Target: a density of 5.4 g/cm³, tolerance 0.2 g/cm³, among 12 crystals that contain oxygen. The calculations use SevenNet-l3i5 in SevenNet 0.13.0 and treat one candidate at a time.

The table gives the known mean atomic mass of each candidate.

<table>
<tr><th>candidate</th><th>structure</th><th>mean atomic mass (u)</th></tr>
<tr><td>NaInSnO4</td><td>Pmc2_1</td><td>45.8</td></tr>
<tr><td>NaSbO3</td><td>Cmcm</td><td>38.5</td></tr>
<tr><td>NaHf2BiO6</td><td>Fm-3m</td><td>68.5</td></tr>
<tr><td>TiGe2S2O4</td><td>P1</td><td>35.7</td></tr>
<tr><td>Ag2PdGeO4</td><td>I-4m2</td><td>57.3</td></tr>
<tr><td>ZrO2</td><td>C2/m</td><td>41.1</td></tr>
<tr><td>BaTi2PbO6</td><td>R3m</td><td>53.6</td></tr>
<tr><td>ZnSnO3</td><td>C2/m</td><td>46.4</td></tr>
<tr><td>TiSi3O8</td><td>C222</td><td>21.7</td></tr>
<tr><td>Tl2CuPb2O6</td><td>I4/mmm</td><td>89.3</td></tr>
<tr><td>HfNbSi2O8</td><td>P2</td><td>38.0</td></tr>
<tr><td>TiTaNb2O8</td><td>Pm</td><td>45.2</td></tr>
</table>

In crystals that contain oxygen, a higher mean atomic mass usually comes with a higher density, according to earlier results. The search relies on this.

The first candidate is NaHf2BiO6, with a density of 8.2 g/cm³. That is too high, so the next candidate has a lower mean atomic mass: ZrO2, at 41.1 u. It gives 4.4 g/cm³. The linear estimate from the last two results is a mean atomic mass of about 48.3 u. The nearest remaining candidate is ZnSnO3, at 46.4 u, which gives 5.4 g/cm³. The value falls within the tolerance, which makes this the crystal the search looks for.